At which biaxial strain in the (001) plane does the strain normal to the plane of ZnCu2O4 (I4_1/a) reach −0.929 %, within 0.200 %? Calculations with PET-MAD-S 1.6 in UPET 0.3.1 answer this. Values are available at -2.4, -1.2, +1.2 and +2.4 %. Other settings have no entries.

We start at −2.4 %. This gives 1.658 %. So far the result is too high. We know that a crystal that is stretched in a plane usually gets thinner across it. This points to −1.2 %, which gives 0.828 %. A straight line through the last two runs reaches the target at about +1.3 %. The nearest available setting is +1.2 %. It gives −0.867 %. This matches the target of −0.929 % within the tolerance. The search stops after three runs.